The task is to find the biaxial strain in the (0001) plane that brings the maximum atomic spin moment of Mn3Ga2InNi6 (P-3m1) to 3.501 μB, within 0.008 μB, using PBEsol in SIESTA 5.4.2. These calculations start from structures relaxed earlier with another method, namely PBE. Our options for the calculation are -2.4, -1.2, 0, +1.2 and +2.4 %. Any answer has to be one of these.

The first run, at 0 %, gives 3.546 μB.

Too high, then. With a single point there's no telling which direction helps, so we try -1.2 % and get 3.505 μB.

Here the result is inside the tolerance, and the search is done after two runs.